Adjusting the pressure to obtain a chosen density for Mg2SnO4 (spinel)

This study searches for the pressure that brings the density of Mg2SnO4 (spinel) to 5.076 g/cm³, to within 0.020 g/cm³, using PET-OMAD-S+D3(BJ) calculations in UPET. Only the settings 0, 2.5, 5 and 10 GPa were available for the runs.

At 0 GPa, the first calculation gives a value of 4.954 g/cm³. At this point the result is too low. It is known that pressure raises the density. This points the search toward 2.5 GPa, where the value is 5.035 g/cm³. The direction was correct, but the step fell short. Continuing to 5 GPa gives 5.111 g/cm³. Both neighbouring settings, 2.5 GPa and 5 GPa, miss the tolerance, although the target of 5.076 g/cm³ lies between their results. The search therefore reports 5 GPa as the closest, with 5.111 g/cm³. Interpolating linearly between the two results gives an estimate of about 3.8 GPa.